Which of the crystals with the rutile structure reaches a target maximum zone-centre phonon frequency without LO shift

Calculations with PBEsol, run in GPAW 26.7.0, are made one candidate at a time to find which of 8 crystals with the rutile structure reaches a maximum zone-centre phonon frequency without LO shift of 503 cm⁻¹, within 10 cm⁻¹. The mean nearest-neighbour distance of each candidate is known from earlier calculations and is listed below.

| candidate | mean nearest-neighbour distance (Å) |
|---|---|
| SnO2 | 2.0623 |
| SiO2 | 1.7744 |
| PdF2 | 2.0976 |
| MgF2 | 1.9909 |
| ZnF2 | 2.0275 |
| VF2 | 2.0609 |
| PbO2 | 2.1683 |
| GeO2 | 1.8900 |

Earlier results indicate that, for crystals with the rutile structure, the maximum zone-centre phonon frequency without LO shift is mostly lower where the mean nearest-neighbour distance is larger. The choice of candidates follows this pattern. The search begins with GeO2. Its maximum zone-centre phonon frequency without LO shift is 834 cm⁻¹. Since the value is too high, we turn to PdF2, with a larger mean nearest-neighbour distance of 2.0976 Å. The result is 390 cm⁻¹. A linear estimate based on the last two results points to a mean nearest-neighbour distance of about 2.0448 Å, and VF2, the nearest remaining candidate at 2.0609 Å, yields 471 cm⁻¹. The result lies below the target. The next candidate therefore has a smaller mean nearest-neighbour distance: ZnF2, at 2.0275 Å, which gives 509 cm⁻¹. This is the crystal that was sought, and no further candidates need to be checked.